Target mean nearest-neighbour distance of BaO (NiAs type): scan over biaxial strain in the (10-10) plane

At which biaxial strain in the (10-10) plane does the mean nearest-neighbour distance of BaO (NiAs type) come to 2.7142 Å, within 0.0030 Å? Runs with r2SCAN+D4 in VASP were made to find out. The set of settings was fixed in advance at -3, -2, -1 and 0 %, so runs could be made at these values only.

A first run at 0 % gave 2.7338 Å.

The value so far was too high. Since stretching a crystal usually moves its atoms apart, the next run used -1 %, which gave 2.7147 Å.

This was close enough to 2.7142 Å, and the search was closed after two runs.